# The ionisation energy across films with (11-20) faces: finding a match to a target

Using LDA in CP2K, we calculate the ionisation energy of 15 films with (11-20) faces one at a time until one comes to 5.8 eV, within 0.1 eV. We take the structures as relaxed with r2SCAN, a separate method from the one behind the tabulated values. For reference, the table below lists the band gap of every candidate, taken from earlier calculations.

| candidate | crystal structure | film | band gap (eV) |
|---|---|---|---|
| InAgSe2(11-20) | P3m1 | 8.6 Å | 0.7 |
| MgCdSe2(11-20) | R-3m | 3.9 Å | 1.2 |
| MgTe(11-20) | wurtzite | 9.1 Å | 2.6 |
| GeSn5C4(11-20) | R3m | 7.5 Å | 0.4 |
| Al3Ga2Sb5(11-20) | R3m | 8.7 Å | 0.7 |
| AlBN2(11-20) | P3m1 | 8.6 Å | 2.8 |
| CdPb4Te4S(11-20) | R3m | 4.4 Å | 1.1 |
| La2SO2(11-20) | P-3m1 | 4.0 Å | 2.6 |
| MgCdS2(11-20) | R3m | 4.1 Å | 2.7 |
| LaSeF(11-20) | P6_3/mmc | 6.3 Å | 1.8 |
| MnZnS2(11-20) | P3m1 | 5.8 Å | 0.6 |
| Cd3SeS2(11-20) | P-3m1 | 3.9 Å | 0.9 |
| Zn2CdSe3(11-20) | P3m1 | 8.2 Å | 1.6 |
| ScGa3C3(11-20) | P-6m2 | 6.9 Å | 0.3 |
| MgCdTe2(11-20) | P3m1 | 9.2 Å | 2.0 |

In earlier results for films with (11-20) faces, candidates with a larger band gap have mostly had a higher ionisation energy, which points the search in a useful direction. The search begins with MgTe(11-20), which gives 6.2 eV. That is too high, so next we take a crystal with a smaller band gap: MgCdTe2(11-20), whose band gap is 2.0 eV. It gives 5.8 eV. That matches 5.8 eV within the tolerance, so this crystal is the one sought, found after two runs.